The goal here is to find, among 14 crystals that contain cobalt, one with a density of 5.564 g/cm³, within 0.300 g/cm³. Candidates were calculated one after another with optB88-vdW in SIESTA. For each candidate the mean atomic mass is already known. It is listed here.

```
candidate,mean atomic mass (u)
Y2CoAg (P4/mmm),86.15
Co3NiSi3Ge (Pm),49.05
FeCo (CsCl type),57.39
V2Co (antifluorite),53.61
FeCoNiPt (Pmmm),92.14
CoCuAgSn (Pmmm),87.26
Co4NiSi10 (C2/m),38.35
CoCuPt (P3m1),105.85
VCoSi2 (Pmmm),41.51
TiCoSi (P-62m),44.96
CoNiSi2 (Pmn2_1),43.45
CoAg2Au (Pmm2),117.91
HfGa5Co (P4/mmm),83.72
V6CoNi (Pm-3),52.91
```

Among crystals that contain cobalt, a higher mean atomic mass has mostly gone with a higher density in earlier results, and the search uses this.

The search begins with Co3NiSi3Ge, which gives 6.522 g/cm³. Since the value is too high, the next candidate should have a lower mean atomic mass. That is Co4NiSi10, at 38.35 u, and it yields 4.833 g/cm³. A straight-line estimate through the last two results lands at a mean atomic mass of about 42.98 u. Since CoNiSi2, at 43.45 u, is closest among the rest, it was run next and gave 5.908 g/cm³. Drawing a straight line through the two most recent results gives a mean atomic mass of roughly 41.82 u. Among those left, VCoSi2 (41.51 u) is nearest, and its result is 5.705 g/cm³. The search is finished: this is the crystal that was sought, found after four runs.